**Screening crystals of space group Cm for a crystal with a given minimum direct gap**

We screen 9 crystals of space group Cm for a minimum direct gap of 0.83 eV, allowing 0.06 eV, with sequential rSCAN calculations in GPAW 26.7.0. A preceding relaxation with PBE provides the crystal structures used here.

For every candidate, the mean atomic mass is already known and appears in the table below.

```
candidate,mean atomic mass (u)
CdSiGe2S5,49.6
CuAu2TeS3I,101.0
CaSiGe2S5,41.5
Al3Ga2As3P2,50.7
CuAg2TeS3I,78.7
AlGaO3,28.9
Al5GaP6,32.5
ZnIn4SiN6,53.1
ZnGeSn2O4,54.9
```

The choice of candidates follows a trend seen in earlier results for crystals of space group Cm. In these, a higher mean atomic mass usually comes with a smaller minimum direct gap.

Al3Ga2As3P2 comes first, with a calculated minimum direct gap of 1.85 eV. The value exceeds the target. We therefore choose CuAg2TeS3I, whose mean atomic mass is higher at 78.7 u, and obtain 1.00 eV. This is too high, so we turn to a crystal with a higher mean atomic mass: CuAu2TeS3I, with a mean atomic mass of 101.0 u, gives 0.87 eV. The crystal thus meets the target of 0.83 eV, and no further candidate is needed.